The task is to find, among 10 crystals of the NiAs type, one with a longitudinal speed of sound of 4.30 km/s, to within 0.05 km/s. Each candidate needs its own PET-OMat-S calculation in UPET.

Previous calculations supply the volume per atom of all candidates, listed below.

| candidate | volume per atom (Å³) |
|---|---|
| TiAs | 17.76 |
| ZnCo | 12.25 |
| ScTe | 25.98 |
| NiSe | 15.39 |
| SiGe | 18.42 |
| YSb | 30.91 |
| AlAg | 16.87 |
| CoCu | 11.32 |
| RhPb | 21.27 |
| NiGe | 14.15 |

Earlier results for crystals of the NiAs type show that a larger volume per atom mostly goes with a lower longitudinal speed of sound. We use this to choose the next candidate.

The search begins with ScTe. The calculation yields a longitudinal speed of sound of 4.40 km/s. That is too high, so the next candidate has a larger volume per atom: YSb, with 30.91 Å³. It gives 4.28 km/s. The value is close enough to 4.30 km/s, so this crystal is the answer.